Using VASP with PBE, mean nearest-neighbour distance is calculated candidate by candidate to find which of 10 crystals of space group F-43m reaches 2.6546 Å within 0.0400 Å. The table below lists the known mean atomic mass of every candidate.

```json
[
  {"candidate": "ZrMnAlCo", "mean atomic mass (u)": 58.0},
  {"candidate": "MgIn4CdS8", "mean atomic mass (u)": 60.9},
  {"candidate": "CaGa5", "mean atomic mass (u)": 64.8},
  {"candidate": "NiCu2Sn", "mean atomic mass (u)": 76.1},
  {"candidate": "Li4CoF7", "mean atomic mass (u)": 18.3},
  {"candidate": "InBSF4", "mean atomic mass (u)": 33.4},
  {"candidate": "Ti4AlCuSe8", "mean atomic mass (u)": 65.3},
  {"candidate": "AgAu2Pd", "mean atomic mass (u)": 152.1},
  {"candidate": "ZnAl4CdO8", "mean atomic mass (u)": 29.6},
  {"candidate": "Li2GaIr", "mean atomic mass (u)": 69.0}
]
```

The choice of candidates relies on a trend from earlier results for crystals of space group F-43m: a higher mean atomic mass mostly goes with a larger mean nearest-neighbour distance.

The calculation for Li4CoF7 comes first and returns 1.8551 Å.

Since the value is too low, NiCu2Sn is tried next, having a higher mean atomic mass of 76.1 u. It yields 2.6286 Å.

With this, the crystal sought is found after two runs.